Calculations with SevenNet-0 in SevenNet 0.13.0 are used to find the biaxial strain in the (001) plane for which Ga2In4As5P (C2) attains a mean nearest-neighbour distance of 2.569 Å, to within 0.001 Å. The settings considered here are restricted to -0.75, 0, +0.75 and +1.5 %.

An initial run is made at +0.75 % and results in 2.563 Å. It is known that stretching a crystal usually moves its atoms apart. With the current value too low, the calculation was therefore repeated at +1.5 %, which yielded 2.569 Å. The target is thus reached within the tolerance, and the search was completed after two runs.